Selecting from crystals of space group R3m by minimum direct gap

Task: among 15 crystals of space group R3m, identify one whose minimum direct gap is 0.819 eV to within 0.100 eV. The minimum direct gap is obtained with r2SCAN+rVV10 calculations in VASP 6.6.1, one crystal at a time. The geometries used here come from relaxations with PBE.

The table gives the known mean atomic mass of each candidate.

```
candidate   mean atomic mass (u)
BaCO3                         39
GaAlSb2                       85
GaAlAs2                       62
AlBiO3                        57
SrSnO2                        60
AlIn3As2P2                    73
Al2GaInN4                     37
Zr2Si3Ge5                     63
Ga3B2P5                       39
SnPbO2                        89
LaScSb2O6                     52
Hf2Si3Ge5                     80
Al2B3P5                       24
AlGa3P4                       45
Cd2SeS                        84
```

Among crystals of space group R3m, a higher mean atomic mass has mostly gone with a smaller minimum direct gap in earlier results, and we use this to choose.

The calculation for Hf2Si3Ge5, taken first, gives 0.384 eV. Too low, so AlIn3As2P2 is tried next, with its lower mean atomic mass of 73 u. Result: 0.756 eV. That matches the target within the tolerance, and the search is complete after two runs.